Using r2SCAN in VASP 6.6.1, we calculate the mean nearest-neighbour distance of one candidate after another from 11 crystals of space group Cm until one comes within 0.0300 Å of 2.4802 Å. For each candidate we already know the mean atomic mass, as listed below.

| candidate | mean atomic mass (u) |
|---|---|
| B6AsP5 | 24.6 |
| Zn5CdTe6 | 100.4 |
| AlGaSbP | 62.4 |
| Hf5P2CN2 | 99.4 |
| Mg2ZrHfTi2O10 | 35.9 |
| Mg5HgTe6 | 90.6 |
| AlIn5N6 | 57.1 |
| YSc2GaN4 | 38.1 |
| SiGeSn | 73.1 |
| Al2Ga2InP5 | 46.3 |
| W3MoO12 | 52.5 |

Among crystals of space group Cm, a higher mean atomic mass has mostly gone together with a larger mean nearest-neighbour distance in earlier results, and this is used to choose among the candidates.

1. First, W3MoO12 is calculated, giving 1.7864 Å.
2. Since the value falls short of the target, the next candidate should have a higher mean atomic mass. This is Zn5CdTe6, at 100.4 u, which yields 2.6585 Å.
3. Assuming a straight line through the last two results gives an estimated mean atomic mass of 90.6 u. Of the candidates still open, Mg5HgTe6, with 90.6 u, is closest. It gives 2.7992 Å.
4. Here the rule of thumb fails, as Mg5HgTe6 is further from the target. Since mean atomic mass is not all that counts, we proceed with the search. Since the value exceeds the target, the next candidate should have a lower mean atomic mass. This is AlGaSbP, at 62.4 u, which yields 2.4511 Å.

This is the crystal that was sought, so the search stops after four runs.